Biaxial strain in the (001) plane as a control parameter for the volume per atom of Si2GeC (Pmn2_1)

At which biaxial strain in the (001) plane does the volume per atom of Si2GeC (Pmn2_1) reach 14.780 Å³, within 0.030 Å³? This section answers the question with PBE calculations in Quantum ESPRESSO. Calculations are available only at -2.25, -1.5, -0.75 and 0 %.

The initial run is made at 0 % and gives 15.105 Å³. So far the value is too high. It is known that stretching a crystal usually gives it more volume. The next run accordingly used -0.75 % and obtained 14.963 Å³. From a linear estimate through the last two points, the target lies at about -1.72 %. The next run therefore uses -1.5 % and gives 14.829 Å³. The last step went in the right direction but not far enough, so the next run is made further on, at -2.25 %. It gives 14.698 Å³. The neighbouring settings -2.25 % and -1.5 % give results on either side of 14.780 Å³, both outside the tolerance. No setting in the search satisfies it. The best available is -1.5 %, with 14.829 Å³, while a linear estimate puts the target at about -1.78 %.